To identify a crystal with a mean nearest-neighbour distance of 2.752 Å (tolerance 0.050 Å) among 17 crystals that contain lead, candidates were calculated sequentially with r2SCAN in VASP. The following table lists the candidates with their mean atomic masses, which are known beforehand.

| candidate | mean atomic mass (u) |
|---|---|
| Mg2GePbO4 (Cm) | 49.1 |
| Na4Li8Hg3Pb (Pm-3m) | 59.8 |
| Cs3Sn2PbI9 (P-3m1) | 132.4 |
| K2GePbO4 (C2) | 52.8 |
| ZnPbTeS (P4/mmm) | 108.1 |
| SiPb3 (P-4m2) | 162.4 |
| Rb2Pb3Bi (R-3m) | 166.9 |
| Cd3PbSe2S2 (I4/mmm) | 95.8 |
| TiSnPb2O6 (I4/m) | 67.7 |
| Cs4CaPb3Br12 (Im-3m) | 107.6 |
| ZnPb3S4 (Pm-3m) | 101.9 |
| SrZr2PbO6 (Amm2) | 57.3 |
| CdPb3Te4 (P4/mmm) | 155.6 |
| CdPb4Te4S (R3m) | 148.4 |
| PbZrO3 (Amm2) | 69.3 |
| PbP2H5CI3 (Amm2) | 55.6 |
| PbSe (rock salt) | 143.1 |

Earlier results show that mean nearest-neighbour distances of crystals that contain lead mostly rise with their mean atomic masses. The choice of candidates follows this.

1. For Cs4CaPb3Br12, the first candidate, the calculated mean nearest-neighbour distance is 3.166 Å.
2. The result exceeds the target. The next candidate has a lower mean atomic mass: PbZrO3 (69.3 u), which gives 2.096 Å.
3. A straight line through the last two results puts the target at a mean atomic mass of about 92.8 u. Of the remaining candidates, Cd3PbSe2S2 comes nearest (95.8 u), and it gives 2.787 Å.

This crystal is the one sought, and the search ends.